Among 12 crystals that contain platinum, a crystal with a longitudinal speed of sound of 5.116 km/s ± 0.070 km/s is sought. Candidates are calculated one after another using MACE at the MACE-MPA-0 level.

Values of volume per atom from earlier calculations are given for all candidates in the following table.

| candidate | volume per atom (Å³) |
|---|---|
| Fe5Co3Pt2 (P4/mmm) | 12.650 |
| CoNiPdPt (P2/m) | 13.587 |
| TiPtSi2 (Pmn2_1) | 14.336 |
| PtRu7 (P-6m2) | 14.068 |
| Zr2FePt3 (R-3m) | 17.054 |
| Fe3Co3Pt2 (Pmmm) | 12.748 |
| NiPtSi (Pm) | 13.119 |
| InPt3 (Cu3Au type) | 16.685 |
| Hf2ZnPt (P4mm) | 18.145 |
| HgPd2Pt (C2/m) | 16.704 |
| Ni2PtRu3Si3 (Amm2) | 12.644 |
| Al3Pt (Cu3Au type) | 14.752 |

In earlier results for crystals that contain platinum, the volume per atom and the longitudinal speed of sound mostly move in opposite directions: a larger volume per atom goes with a lower longitudinal speed of sound. This trend is used in selecting the next candidate.

The search begins with Hf2ZnPt, giving 3.824 km/s. Being below the target, the result points to a smaller volume per atom. For Al3Pt (volume per atom 14.752 Å³), the calculation gave 4.735 km/s. Joining the last two results by a straight line, the target corresponds to a volume per atom of approximately 13.333 Å³. The calculation for NiPtSi, the nearest remaining candidate at 13.119 Å³, gave 4.597 km/s. The value obtained for NiPtSi runs counter to the rule of thumb, indicating that the volume per atom is not all that matters. The search is therefore continued. As the last result is too low, Fe5Co3Pt2, with a smaller volume per atom (12.650 Å³), was calculated next and gave 5.301 km/s. A linear estimate from the last two points places the target near a volume per atom of 12.773 Å³. The closest remaining candidate is Fe3Co3Pt2, at 12.748 Å³, which yielded 5.067 km/s. With this result inside the tolerance, the search among the crystals was concluded after five runs.